The search concerned 10 crystals that contain yttrium. A maximum zone-centre phonon frequency without LO shift of 316.76 cm⁻¹, with a tolerance of 10.00 cm⁻¹, was to be found, and the candidates were calculated one at a time at the PBEsol level with VASP 6.6.1. From earlier calculations, the following values of mean nearest-neighbour distance are available for the candidates.

| candidate | mean nearest-neighbour distance (Å) |
|---|---|
| YScAl2N4 (P2/m) | 2.141 |
| YScBN3 (Imm2) | 1.919 |
| YInN2 (P-3m1) | 2.372 |
| YAuSO (P3m1) | 2.170 |
| YSc2InN4 (Cmmm) | 2.299 |
| YSc2GaN4 (C2/m) | 2.214 |
| LaYAl2Se6 (R32) | 2.588 |
| Y3ScGa2N6 (C2/m) | 2.268 |
| YSc2GaN4 (Pmmm) | 2.202 |
| Y3GaP4 (Pm-3m) | 2.772 |

The selection is guided by earlier results for crystals that contain yttrium, in which a larger mean nearest-neighbour distance mostly went with a lower maximum zone-centre phonon frequency without LO shift. YAuSO was calculated first, yielding a maximum zone-centre phonon frequency without LO shift of 486.91 cm⁻¹. The value exceeds the target. Accordingly, YInN2, whose mean nearest-neighbour distance is larger at 2.372 Å, was calculated next and yielded 576.59 cm⁻¹. The result for YInN2 moved away from the target, contrary to the rule of thumb. The mean nearest-neighbour distance is therefore not the only factor, and the search was continued. Since the last result was too high, a candidate with a larger mean nearest-neighbour distance was taken. For Y3GaP4 (2.772 Å), 304.42 cm⁻¹ was obtained. A result below the target was obtained, so LaYAl2Se6 was selected, having a smaller mean nearest-neighbour distance of 2.588 Å. The calculation gave 314.01 cm⁻¹. This crystal meets the tolerance and is recorded as the result of the search, which required four runs.